# Finding the biaxial strain in the (0001) plane that gives Rh2O3 (R-3c) a chosen density

For Rh2O3 (R-3c), the density is to be brought to 7.87 g/cm³ within 0.01 g/cm³ by choosing the biaxial strain in the (0001) plane. Runs use r2SCAN in the unnamed code. The available settings are -0.8, 0, +0.8 and +1.6 %, and no others.

First run at 0 %: the result is 7.97 g/cm³.

+0.8 % is tried next because the value so far is too high and stretching a crystal usually lowers its density. The result is 7.92 g/cm³.

Drawing a straight line through the last two results puts the target near +1.60 %. At +1.6 %, the nearest available, the value is 7.87 g/cm³.

That meets the target of 7.87 g/cm³ within the tolerance, so no further runs are needed.